# Selecting from crystals of space group P3m1 that contain nitrogen by elastic constant C44

Here the question is which of 13 crystals of space group P3m1 that contain nitrogen reaches an elastic constant C44 of 158.7 GPa, within 6.0 GPa. The candidates are calculated with PET-OMAD-S in UPET, one at a time. Earlier calculations already give the formation energy of each candidate, as listed in the table below.

```
candidate  formation energy (eV/atom)
ZrHfTiN3                        -1.94
TaNb4CN4                        -1.16
Ti2WCN2                         -1.17
Zr5HfCN5                        -1.83
Hf2VCN2                         -1.42
Ga2InN3                         -0.34
HfTi2CN2                        -1.63
Ti8V2C3N3                       -1.06
TaWN                            -0.53
TaW2MoN4                        -0.39
Al6Sb2P3N                       -0.29
HfTiRuN3                        -1.16
Hf5TaCN5                        -1.67
```

Among crystals of space group P3m1 that contain nitrogen, earlier results show a general pattern: where the formation energy is higher, the elastic constant C44 is mostly lower. This helps guide the search.

For the first candidate, Ga2InN3, the elastic constant C44 is 61.9 GPa. That is too low, so the next candidate should have a lower formation energy: Ti2WCN2, at -1.17 eV/atom. It gives 177.8 GPa. Joining the last two results with a straight line points to a formation energy near -1.03 eV/atom. The closest remaining candidate is Ti8V2C3N3, at -1.06 eV/atom, which yields 39.0 GPa. Below the target: a lower formation energy is needed, and TaNb4CN4, at -1.16 eV/atom, gives 164.5 GPa. Since the result lies within the tolerance of the target, this is the crystal we were searching for.